The task is to find the share of As replaced by P that brings the formation energy of Al3Ga2InAs6 (Cm) to -0.547 eV/atom, within 0.008 eV/atom. Each run uses r2SCAN in the unnamed plane-wave code. Only the settings 0, 16.7, 66.7, 83.3 and 100 % are available for this search.

A first run at 66.7 % returns -0.562 eV/atom. Too low so far. Since one run cannot show the direction, the search tries 83.3 % next, which gives -0.571 eV/atom.

A straight line through the last two runs reaches the target at about 39 %. The nearest available setting is 16.7 %, and it gives -0.523 eV/atom. The search ends without a match. The results for 16.7 % and 66.7 %, two adjacent settings, enclose -0.547 eV/atom but both miss the tolerance. Of the two, 66.7 % comes closest with -0.562 eV/atom. Interpolating linearly between them gives an estimate of about 47 %.